The question is at which biaxial strain in the (0001) plane the volume per atom of MgZnSn2O6 (R3) comes to 11.520 Å³, within 0.040 Å³. The runs use rigid-ion Morse in LAMMPS 22 Jul 2025. The choice of setting is limited to -2.4, -1.2, 0, +1.2 and +2.4 %.

First run at -1.2 %. Result: 11.161 Å³. Result so far: too low. From physics, stretching a crystal usually gives it more volume. The search therefore continues with +1.2 %, which gives 11.512 Å³. The target 11.520 Å³ is met within the tolerance. The search ends here.